# Search over strain along [001] under uniaxial stress for a chosen volume per atom of Al4GaP4N (Imm2)

Calculations with PET-OMat-S in UPET are used to find the strain along [001] under uniaxial stress at which Al4GaP4N (Imm2) has a volume per atom of 18.65 Å³, within 0.01 Å³. The workflow accepts -2, -1, 0, +1 and +2 % as settings and no others.

A first calculation at 0 % gives 18.62 Å³. The result is too low, and because stretching a crystal usually gives it more volume, the search moves to +1 %. This run gives 18.69 Å³. Between 0 % and +1 % the result passes the target of 18.65 Å³, but both values stay outside the tolerance and no further setting is available. The best result is 18.62 Å³, at 0 %. A straight line through the two results reaches the target at about +0.4 %.